Matching a target electron affinity within films with (100) faces that contain oxygen

Among 8 films with (100) faces that contain oxygen, I look for one whose electron affinity is 4.900 eV within 0.050 eV. Each candidate gets its own PBEsol calculation in VASP.

The band gap of each candidate is known from earlier calculations and is listed below.

| candidate | crystal structure | film | band gap (eV) |
|---|---|---|---|
| Sr2ZrHfO6(100) | I4/m | 8.6 Å | 3.69 |
| YCrO3(100) | Pnma | 8.3 Å | 0.35 |
| HfVO4(100) | P2_1 | 4.8 Å | 0.23 |
| Ga2O3(100) | C2/m | 11.9 Å | 2.20 |
| KLaTi2O6(100) | I-42m | 8.2 Å | 2.31 |
| SiGeN2O(100) | – | 10 Å, N at the surface | 2.87 |
| HfTiO4(100) | C2 | 7.3 Å | 3.12 |
| HfGeO4(100) | Cmmm | 9.7 Å | 0.67 |

The choice follows what earlier results show for films with (100) faces that contain oxygen, namely that the electron affinity tends to fall as the band gap rises.

For HfTiO4(100), the first candidate, the electron affinity comes out as 4.596 eV. Since this falls short, the next candidate should have a smaller band gap. I choose SiGeN2O(100), at 2.87 eV, and get 3.922 eV. The result for SiGeN2O(100) moved away from the target, against the rule of thumb, so the band gap is not all that counts. I continue the search. Since that is too low, Ga2O3(100), with a smaller band gap of 2.20 eV, is next. Result: 4.876 eV. This crystal meets the target, and I end the search.